Which of 10 crystals of two elements has a density of 4.52 g/cm³, within 0.20 g/cm³? The density is calculated with r2SCAN+D3(BJ) in VASP, one candidate at a time. The candidates and their known mean atomic masses:

\begin{tabular}{lrr}
\hline
candidate & structure & mean atomic mass (u) \\
\hline
NiO & rock salt & 37.3 \\
MgI2 & CdI2 type & 92.7 \\
SnSe2 & CdI2 type & 92.2 \\
MgO & WC type & 20.2 \\
Bi2Se3 & R-3m & 131.0 \\
SnTe & rock salt & 123.2 \\
CuO & CsCl type & 39.8 \\
SnSe & Pnma & 98.8 \\
BiSb & R3m & 165.4 \\
RbSi2 & P4/mmm & 47.2 \\
\hline
\end{tabular}

The choice is guided by earlier results for crystals of two elements: where the mean atomic mass is higher, the density is mostly higher as well.

First: BiSb, with a density of 8.32 g/cm³.

Too high, so next is MgI2, with its lower mean atomic mass (92.7 u). It comes out at 4.49 g/cm³.

That matches the target of 4.52 g/cm³, so this is the crystal sought. The search ends after two runs.